**On the thickness of a film with (10-10) faces required for a given mean nearest-neighbour distance of PtTe2 (CdI2 type)**

The question is at which thickness of a film with (10-10) faces the mean nearest-neighbour distance of PtTe2 (CdI2 type) reaches 2.6611 Å, within 0.0010 Å. I approached it with PBE+D3(BJ)-ATM calculations in the unnamed code. It should be said that the calculations are restricted to 3.5, 7, 10.5 and 14 Å.

At 3.5 Å, the calculation gives 2.6445 Å. With the first run at the end of the available range giving a value that is too low, all remaining settings lie on one side of it. Of these, 7 Å is tried next and gives 2.6528 Å. Going further in the same direction, at 10.5 Å, the result was 2.6604 Å. This meets the target within the tolerance. The search is complete after three runs.